Exercise: at which strain along [0001] under uniaxial stress does the Fermi velocity of AlCu (WC type) reach 8.61 ×10⁵ m/s, within 0.01 ×10⁵ m/s? We answer this with PBE calculations in VASP 6.6.1. Consider only -2.25, -1.5, -0.75 and 0 %, since runs at any other setting are not possible here.

Start with 0 %. The result is 8.68 ×10⁵ m/s. At the outermost setting the value is too high. The remaining candidates all lie on one side, and the next is -0.75 %. This run gives 8.65 ×10⁵ m/s. A straight line through the last two runs reaches the target at about -1.75 %. The nearest available setting is -1.5 %, which gives 8.61 ×10⁵ m/s. Since this agrees with the target 8.61 ×10⁵ m/s within the tolerance, the search stops here.